Which of 8 point defects in crystals that contain selenium has a change in volume per atom of -2.49 %, within 0.09 %? Candidates are calculated one by one, using MACE-MPA-0+D3(BJ) in MACE.

For each candidate, the distance to the site's neighbours from previous calculations is tabulated below.

```
candidate	crystal structure	defect	mean distance to neighbours (Å)
Hf3Se2S4	P-3m1	Sb-doped, cell of 36 atoms	2.928
Ga6In2TeSe7	P3m1	16.7% Sn	2.768
Cd3TeSeS	Cm	As-doped, cell of 24 atoms	2.571
Cd2TeSe	P3m1	Bi-doped, cell of 32 atoms	2.991
PtSnSe3S	Pm	12.5% Al	2.549
W3MoSe5S3	P3m1	Sb-doped, cell of 36 atoms	2.756
ZrHfSe3S3	Pm	O-doped, cell of 32 atoms	2.544
Sc2TeSe2	R3m	25% P, −1% biaxial strain in the (0001) plane	2.529
```

Earlier results for point defects in crystals that contain selenium show that those with a larger distance to the site's neighbours mostly have a larger change in volume per atom. This guides the choice of candidates. Starting with Sb-doped W3MoSe5S3, the change in volume per atom comes out at 0.21 %. Being too high, this points towards a smaller distance to the site's neighbours. The candidate Sc2TeSe2 with 25% P, with a distance to the site's neighbours of 2.529 Å, gives -2.55 %. This crystal meets the requirement, and no further candidates need checking.